### Search over biaxial strain in the (010) plane for a target volume per atom in Fe3Co5 (Pmm2)

We asked at which biaxial strain in the (010) plane the volume per atom of Fe3Co5 (Pmm2) reaches 9.913 Å³, to within 0.040 Å³, and answered this with PET-OMat-S calculations in UPET. Only the settings -1.6, -0.8, 0, +0.8 and +1.6 % are accessible in these calculations.

We started at 0 %, which gives 10.017 Å³.

Our value is too high. We know that stretching a crystal usually gives it more volume, so the next setting to try is -1.6 %, and it yields 9.837 Å³.

A straight line through the last two runs reaches the target at about -0.92 %. The nearest available setting is -0.8 %, which gives 9.925 Å³.

That result lies within the tolerance, so the search stops after three runs.